## Determination of the biaxial strain in the (001) plane at which ZrTiPb2O6 (I4/m) attains a target mean nearest-neighbour distance

It was to be determined at which biaxial strain in the (001) plane the mean nearest-neighbour distance of ZrTiPb2O6 (I4/m) comes to 2.1426 Å within 0.0009 Å. Calculations were performed with MACE 0.3.16 at the MACE-MPA-0 level. Calculations can be performed only at the following settings: -1.2, 0, +1.2 and +2.4 %.

At 0 %, a value of 2.1389 Å was obtained in the first run.

A value that is too low has been obtained up to this point. Since stretching a crystal usually moves its atoms apart, the setting +1.2 % is selected next, and the result is 2.1424 Å. The target of 2.1426 Å is thus met within the tolerance, and the search is ended after two runs.